The task is to find the biaxial strain in the (0001) plane at which the band gap of InSe (P6_3/mmc) reaches 0.67 eV, within 0.01 eV. We answer this with r2SCAN+rVV10 calculations in VASP 6.6.1. All structures used here were first relaxed with PBE+D3(BJ). Runs can only be done at the following settings: 0, +0.5, +1 and +1.5 %.

We start at 0 % and get 0.77 eV. The first run used the setting at one end of the range, and its result was already too high. That leaves only the settings on one side, so the next run uses +0.5 %, which gives 0.67 eV. The result lies within the tolerance, which completes the search.